# Screening of crystals of space group Pm for a target maximum zone-centre phonon frequency without LO shift

Sought: which of 8 crystals of space group Pm has a maximum zone-centre phonon frequency without LO shift of 334.5 cm⁻¹, within 6.0 cm⁻¹. The maximum zone-centre phonon frequency without LO shift is calculated with SevenNet-l3i5 in SevenNet 0.13.0, one candidate at a time. The candidates and their volume per atom, taken from earlier calculations:

| candidate | volume per atom (Å³) |
|---|---|
| MgZn7S8 | 20.62 |
| MgZn7Te8 | 30.29 |
| In3Ag5O4 | 19.28 |
| Ru4Si3Ge | 14.21 |
| MgZn7Se8 | 24.14 |
| Mg3Zn3W2N8 | 12.99 |
| Ti7NiSi8 | 14.59 |
| BaCdSeO | 24.85 |

Earlier results for crystals of space group Pm show that those with a larger volume per atom mostly have a lower maximum zone-centre phonon frequency without LO shift. This was used to guide the choice.

The search starts with Mg3Zn3W2N8, for which a maximum zone-centre phonon frequency without LO shift of 834.7 cm⁻¹ is obtained.

Above target, so the next candidate has a larger volume per atom: MgZn7Te8 at 30.29 Å³, giving 254.4 cm⁻¹.

To bring the result up, BaCdSeO is calculated next, with a smaller volume per atom of 24.85 Å³. It gives 425.0 cm⁻¹.

Result of the search: no match. The volume per atom of the wanted crystal is bounded by the results so far and by the search rule to the range from 24.85 Å³ to 30.29 Å³. The untried candidates include no crystal in this range. The closest value, 254.4 cm⁻¹, was obtained for MgZn7Te8.